At which pressure does the lattice parameter a of WMoO6 (P4/nmm) reach 5.315 Å, within 0.003 Å? Calculations with PBE in VASP answer this. Values are available at 0, 2.5, 5 and 10 GPa. Other settings have no entries.

At 10 GPa, the first run gives 5.264 Å. Because pressure usually shortens the lattice parameters, a value that is too low calls for a move to 5 GPa. The run with 5 GPa gives 5.298 Å. Drawing a straight line through the last two results puts the target near 2.5 GPa. The closest setting we can use is 2.5 GPa. The result is 5.315 Å. This matches the target of 5.315 Å within the tolerance. The search stops after three runs.